At which pressure does the Fermi velocity of Mo (bcc) come to 8.37 ×10⁵ m/s, within 0.02 ×10⁵ m/s? This was determined from PBEsol calculations in Elk. It should be kept in mind that calculations are possible at 0, 5, 10 and 15 GPa and at no other settings.

The initial run was done at 5 GPa and yields 8.12 ×10⁵ m/s.

The value is below the target. Since a single run does not show which way to go, a second one was made at 15 GPa, giving 8.36 ×10⁵ m/s. That lies within the tolerance, and no further runs were needed.